Problem: at which pressure does the mean nearest-neighbour distance of ReO3 (ReO3 type) reach 1.866 Å, within 0.002 Å? Calculations with AM05 in Quantum ESPRESSO 7.5 answer this. Runs can be carried out at 0, 5, 10 and 15 GPa and at no other setting.

At 10 GPa, the first run yields 1.856 Å.

The value so far is too low. Since pressure usually brings the atoms closer together, the next run uses 5 GPa. It gives 1.867 Å. With 1.867 Å at 5 GPa, the condition is fulfilled after two runs.